### Finding the biaxial strain in the (0001) plane that gives YTe (WC type) its wanted mean nearest-neighbour distance

At which biaxial strain in the (0001) plane does the mean nearest-neighbour distance of YTe (WC type) reach 3.1349 Å, within 0.0010 Å? Calculations with PBE in GPAW answer this. Only the settings 0, +0.75, +1.5 and +2.25 % are available for a run, and the search stays within them.

We start at +1.5 % and obtain 3.1275 Å. The current result is too low. Since stretching a crystal usually moves its atoms apart, the next run moves to +2.25 %, which gives 3.1352 Å. The search ends after two runs, at +2.25 %, where the value of 3.1352 Å meets the target of 3.1349 Å.